For W6Mo (C2/m), the question is which pressure gives a lattice parameter a of 18.1892 Å, with a tolerance of 0.0100 Å. The runs use EAM in LAMMPS. Calculations are available only at 0, 3, 6 and 12 GPa.

The first run, at 12 GPa, gives 17.9671 Å. The value found up to this point is too low. Pressure usually shortens the lattice parameters, so the search moves to 6 GPa, where the result is 18.0730 Å.

The last two runs, joined by a straight line, point to about −0.6 GPa. The nearest setting on offer is 0 GPa. It gives 18.1880 Å. Since the value is now within the tolerance, no further runs are needed. The search took three runs in all.